We ask at which biaxial strain in the (001) plane the band gap of KTaO3 (cubic perovskite) reaches 2.699 eV, within 0.004 eV. r2SCAN calculations in GPAW answer this. Calculations are available only at -3.6, -2.4, -1.2 and 0 %.

Run one uses 0 % and gives 2.616 eV. The search began at an end of the available settings. That result falls short of the target. The next candidate is -1.2 %, on the only side left. It yields 2.647 eV. A linear estimate from the last two runs gives about -3.2 %. We run at -3.6 %, the closest setting, and obtain 2.697 eV. This is within the tolerance of the target, so the search stops.